Among 13 crystals that contain niobium, we look for a density of states near the Fermi level of 0.519 states/eV per atom within 0.030 states/eV per atom, computing each candidate with AM05 in VASP 6.6.1. The structures come from a prior relaxation with r2SCAN.

The following table gives the known mean atomic mass of each candidate:

\begin{tabular}{lrr}
\hline
candidate & structure & mean atomic mass (u) \\
\hline
BaNbAl2O6 & I-42m & 38 \\
TiNbN2 & I4\_1/amd & 42 \\
TaNbCo2Ru2 & Imm2 & 99 \\
Nb2AlN & P6\_3/mmc & 57 \\
TaNb2Al2W3 & C2 & 122 \\
NbNi3 & I4/mmm & 67 \\
Nb5CN4 & R-3m & 53 \\
KSrNbBiO6 & F-43m & 52 \\
TaNbP2 & P3m1 & 84 \\
NbO2 & I4\_1/amd & 42 \\
NbW & Cmmm & 138 \\
NbMo & Cmmm & 94 \\
KLaNb2O6 & P4/mmm & 46 \\
\hline
\end{tabular}

Among crystals that contain niobium, a higher mean atomic mass mostly goes with a higher density of states near the Fermi level, according to earlier results. We use this to pick the next candidate. We begin with NbO2 and find 0.253 states/eV per atom. Since the result is too low, we go to a higher mean atomic mass: NbNi3, at 67 u, gives 0.420 states/eV per atom. A straight line through the last two results puts the target at a mean atomic mass of about 82 u. Among the remaining candidates TaNbP2 comes nearest (84 u), and it gives 0.534 states/eV per atom. With its value inside the tolerance around the target of 0.519 states/eV per atom, this crystal completes the search after three runs.